Which of 8 crystals of space group P-6m2 has a band gap of 0.6 eV, within 0.1 eV? Candidates are calculated one at a time, using PBE+D3(BJ) in VASP 6.6.1.

Below, each candidate appears with its known mean atomic mass.

| candidate | mean atomic mass (u) |
|---|---|
| BN | 12 |
| Y2Ge3 | 79 |
| BP | 21 |
| RbCdCO3F | 40 |
| CrO2 | 28 |
| Ti3Al | 43 |
| CsTa2S4 | 89 |
| ScSF | 32 |

For crystals of space group P-6m2, mean atomic mass and band gap tend to move in opposite directions. Earlier results show a higher mean atomic mass mostly paired with a smaller band gap. This steers the choice.

First up: CrO2, with a calculated band gap of 0.2 eV. The result is too low. Next is BP, with a lower mean atomic mass (21 u). It gives 0.6 eV. This is the crystal sought. The search ends after two runs.